The search covers 12 crystals of four elements for an effective hole mass of 2.14 mₑ, within 0.07 mₑ. Each candidate is run separately with PBEsol in SIESTA.

Earlier calculations give the band gap of each candidate:

| candidate | band gap (eV) |
|---|---|
| ZnCdSiO4 (Pmc2_1) | 1.615 |
| Mg2SiSnO6 (R3) | 3.460 |
| Sc2AlAs2P (P-6m2) | 0.319 |
| YSc4InN6 (C2/m) | 0.714 |
| YGaIn2O6 (R3) | 2.118 |
| BaHfAl2O6 (P4/mmm) | 2.003 |
| Al2InBN4 (P-42m) | 2.060 |
| SrTiAl2O6 (R32) | 1.938 |
| Rb2IBrO6 (Cm) | 1.896 |
| AlGaIn2Se4 (Pm) | 0.584 |
| Zn2Pb2SeS3 (P3m1) | 0.614 |
| Li4Zn4Sb3P (P-43m) | 0.558 |

For crystals of four elements, earlier results suggest that the effective hole mass is mostly larger where the band gap is larger, so the choice follows the band gap. First up is Al2InBN4, at 0.54 mₑ. Since the result falls short of the target, the next candidate is chosen with a larger band gap. This is Mg2SiSnO6, with a band gap of 3.460 eV, and its calculation yields 2.09 mₑ. With this result the search has found its crystal, after two runs.